**A search over biaxial strain in the (11-20) plane for a chosen volume per atom of Mg2GeSnO6 (R3)**

Calculations with PBE in VASP were used to determine at which biaxial strain in the (11-20) plane the volume per atom of Mg2GeSnO6 (R3) came to 10.986 Å³, within 0.030 Å³. Runs were possible at -2, -1, 0, +1 and +2 % and at no intermediate or further settings.

At 0 %, the first run gave 10.693 Å³. The value so far was too low. Since stretching a crystal usually gives it more volume, the next run used +2 %, which gave 10.970 Å³. The search was therefore finished, having reached 10.986 Å³ within the tolerance.